The question here is which of 12 crystals that contain antimony has a maximum zone-centre phonon frequency without LO shift of 431 cm⁻¹, within 10 cm⁻¹. We calculate the maximum zone-centre phonon frequency without LO shift for one candidate at a time with PBEsol in VASP.

From previous calculations, we already know the mean nearest-neighbour distance of every candidate. They are listed below.

```
candidate      structure  mean nearest-neighbour distance (Å)
InNiSb2            P-4m2                               2.5428
Al4GaSb2P3           R3m                               2.4382
GaSb         zinc blende                               2.6471
Al3InSb4             R3m                               2.6844
CuAgPdSb           F-43m                               2.7697
Cu2Sb             P4/nmm                               2.5690
Ga2InSbAs2         I-4m2                               2.5404
Al4BSb5             Imm2                               2.5161
AlIn4Sb5            Imm2                               2.7614
Al3InSb2As2         Amm2                               2.5591
TaSbO5              Amm2                               1.9294
LiMgPdSb           F-43m                               2.8022
```

Among crystals that contain antimony, a larger mean nearest-neighbour distance has mostly gone together with a lower maximum zone-centre phonon frequency without LO shift in earlier results, which helps guide the choice here. First up is AlIn4Sb5, with a maximum zone-centre phonon frequency without LO shift of 297 cm⁻¹. That is too low. The next candidate, GaSb, has a smaller mean nearest-neighbour distance (2.6471 Å) and gives 220 cm⁻¹. The result for GaSb went the wrong way, so the mean nearest-neighbour distance alone does not decide it. We continue with the search. To bring the value up, we choose a crystal with a smaller mean nearest-neighbour distance, namely Al4GaSb2P3 (2.4382 Å). The result is 438 cm⁻¹. Al4GaSb2P3 meets the target with 438 cm⁻¹, close enough to 431 cm⁻¹. That took three runs.